Aim: among 12 crystals of space group Immm, find one with a bulk modulus of 272.70 GPa, within 9.00 GPa. Candidates are calculated one by one with PET-OMat-S in UPET.

Known volume per atom per candidate, taken from previous calculations:

\begin{tabular}{lr}
\hline
candidate & volume per atom (Å³) \\
\hline
TiTaSi2 & 15.292 \\
HfTaB4 & 9.540 \\
TiNb2C3 & 11.046 \\
V3CN2 & 8.885 \\
Y4InN5 & 14.434 \\
Zr3Ti2N5 & 11.183 \\
CdPb2Se3 & 27.922 \\
Ag2Mo & 16.792 \\
Ga4W & 17.528 \\
ZnCd2NiF8 & 13.921 \\
Y2Se3 & 29.642 \\
Mg6SiSn2 & 24.613 \\
\hline
\end{tabular}

Earlier results for crystals of space group Immm show that a larger volume per atom mostly goes with a lower bulk modulus. This guides the choice of the next candidate.

First candidate: ZnCd2NiF8, with a bulk modulus of 88.96 GPa. Since the value is below the target, V3CN2 follows, with its smaller volume per atom of 8.885 Å³. It gives 293.61 GPa. From a linear estimate the target lies at a volume per atom of about 9.400 Å³. HfTaB4, with 9.540 Å³, comes nearest of those left and gives 268.23 GPa. This crystal meets the target within tolerance, found after three runs. End of search.